The target was an effective electron mass of 3.210 mₑ for Sc2O3 (C2/m), within 0.030 mₑ, reached by varying the strain along [001] under uniaxial stress. The calculations used r2SCAN in VASP. Runs were possible only at -3.6, -2.4, -1.2 and 0 %.

The first run, at 0 %, gave 2.568 mₑ. Run 1, at the end of the range, fell short of the target. The search therefore continued on the one remaining side with −1.2 %, which gave 2.804 mₑ. The last two results, joined by a straight line, pointed to about −3.3 %. The nearest setting was −3.6 %, which gave 3.230 mₑ. This was within the tolerance, and the search for 3.210 mₑ ended after three runs.

The table below records every run from this study in the order it was carried out.

```
strain (%)  electron mass (mₑ)
0                        2.568
−1.2                     2.804
−3.6                     3.230
```